We look for the biaxial strain in the (001) plane at which TlAuSe2 (I-4m2) has a volume per atom of 26.86 Å³, within 0.02 Å³, and run optB88-vdW calculations in CP2K to find it. Runs exist only at the following settings: -1, -0.5, 0, +0.5 and +1 %.

A first run at 0 % returns 26.78 Å³. The current value is too low, and stretching a crystal usually gives it more volume. The search therefore continues with +1 %, where it finds 26.93 Å³. Drawing a straight line through the last two results, we expect the target at about +0.53 %. The run at +0.5 %, the nearest option, yields 26.86 Å³. This lies within the tolerance, so the search stops.